Searching films with (010) faces for a wanted ionisation energy

Which of 16 films with (010) faces has an ionisation energy of 4.8 eV, within 0.1 eV? To find out, we run PBEsol calculations in Quantum ESPRESSO, one candidate per run. The table below lists the band gap of each candidate, known from earlier calculations.

| candidate | crystal structure | film | band gap (eV) |
|---|---|---|---|
| Sc3AlInN5(010) | Cm | 6.7 Å | 1.6 |
| ZnCdO2(010) | Cm | 6.8 Å | 0.9 |
| B4PN3(010) | Cm | 6.8 Å | 2.0 |
| HfSnO4(010) | P2_1/m | 5.2 Å | 1.9 |
| Li3Al2GaO6(010) | C2/m | 4.3 Å | 2.4 |
| ZnBeTeS(010) | Cm | 3.9 Å | 3.0 |
| CsBaI3(010) | Pnma | 10.5 Å | 3.6 |
| Sc3AlN4(010) | C2/m | 4.6 Å | 0.4 |
| Na2SO4(010) | Fddd | 12.2 Å | 4.4 |
| MgSnO2(010) | P2_1/m | 3.5 Å | 1.8 |
| CsInTe3(010) | P2_1/c | 13.3 Å | 1.2 |
| Al2GaAs2P(010) | Imm2 | 11.9 Å | 1.0 |
| LaCO(010) | C2/m | 7.9 Å | 2.7 |
| Ba2LaTaO6(010) | C2/m | 12.1 Å | 2.5 |
| CsSO2F(010) | Pnma | 6.3 Å | 4.4 |
| AlGaIn4N6(010) | Cm | 10.2 Å | 0.7 |

So for films with (010) faces, earlier results say the band gap and the ionisation energy mostly rise together. A larger band gap tends to mean a higher ionisation energy, and we pick on that basis.

First up is HfSnO4(010), at 6.0 eV.

That is too high, so a crystal with a smaller band gap comes next: Sc3AlN4(010), with a band gap of 0.4 eV. It gives 3.6 eV.

Taking a straight line through the last two results, the target lands at a band gap near 1.1 eV, so we try CsInTe3(010), at 1.2 eV, and get 4.3 eV.

A linear estimate from the last two results suggests a band gap of roughly 1.8 eV. The nearest remaining candidate is MgSnO2(010), with 1.8 eV, and it gives 4.8 eV.

So the search is over, since this crystal is the one being looked for.